Question: which biaxial strain in the (0001) plane brings the maximum zone-centre phonon frequency without LO shift of MgZn2O3 (P3m1) to 565 cm⁻¹, within 1 cm⁻¹? We use PBE calculations in VASP 6.6.1 to find out. You can run the calculation at -0.75, 0, +0.75 and +1.5 %, but at no other setting.

First we calculate at +1.5 %. This gives 554 cm⁻¹. The result of the first run, at an end setting, is too low. This leaves settings on one side only. So +0.75 % is the next choice. It gives 559 cm⁻¹. From the last two runs, a straight line points to about −0.15 %. We use 0 %, the nearest available setting. The result is 565 cm⁻¹. This is within the tolerance, so the search ends.

The table below lists all runs in the order in which they were made.

| strain (%) | max. phonon at Γ, no LO shift (cm⁻¹) |
|---|---|
| 1.5 | 554 |
| 0.75 | 559 |
| 0 | 565 |